**Control of the biaxial strain in the (10-10) plane to set the volume per atom of InCuSe2 (R3m)**

The target is a volume per atom of 24.83 Å³ ± 0.03 Å³ for InCuSe2 (R3m). The biaxial strain in the (10-10) plane is varied and each setting is evaluated with PBE in VASP 6.6.1. Calculations are available only at the following settings: -2.25, -1.5, -0.75 and 0 %.

The first setting, 0 %, yields 25.44 Å³. The result so far is too high. Given that stretching a crystal usually gives it more volume, -0.75 % is chosen next and yields 25.22 Å³. The linear estimate is -2.08 %. The nearest setting, -2.25 %, is calculated next and gives 24.81 Å³. This lies within the tolerance, and the search ends.